This entry records the search for the biaxial strain in the (001) plane at which the minimum direct gap of Rb2S (antifluorite) reaches 2.49 eV, within 0.01 eV. Each run is a PBE+D3(BJ) calculation performed in CP2K. Calculations are available only at the following settings: -1.6, -0.8, 0, +0.8 and +1.6 %.

The first run, at -1.6 %, gives 2.53 eV. At the extreme setting used first, the value was too high. This leaves only the settings on one side to be tried. The run at -0.8 % gives 2.49 eV. The deviation from the target is within the tolerance, and the search stops here.